Runs with HSE06 in VASP 6.6.1 determine at which pressure the lattice parameter a of TaNbC2 (P-6m2) comes to 3.0598 Å, within 0.0030 Å. No settings other than 0, 5, 10 and 20 GPa are available for runs.

At 0 GPa the result is 3.0882 Å.
So far the result is too high, and because pressure usually shortens the lattice parameters, the search moves to 5 GPa: 3.0730 Å.
Taking the last two runs as a straight line, the target falls at about 9.3 GPa. The closest setting available, 10 GPa, yields 3.0587 Å.
That is close enough to the target, so the search stops here.